**Finding the biaxial strain in the (100) plane that gives Ca4HfN4 (P-1) a chosen in-plane stress**

Suppose we need the in-plane stress of Ca4HfN4 (P-1) to be 3.20 GPa, within 0.30 GPa. We find the biaxial strain in the (100) plane that achieves this by calculating with PBEsol in Quantum ESPRESSO at one setting after another. Runs were not possible at arbitrary settings. We could use -2, -1, +1 and +2 % and no others.

A first run at +1 % returns 1.64 GPa. The result so far is too low. Since more stretching needs more tensile stress, the next setting should lie on the side that corrects this, so we ran +2 %, which gave 3.25 GPa.

At +2 % we get 3.25 GPa, close enough to 3.20 GPa, so the search ends after two runs. An interpolation between the runs suggests that about +1.97 % would give exactly 3.20 GPa.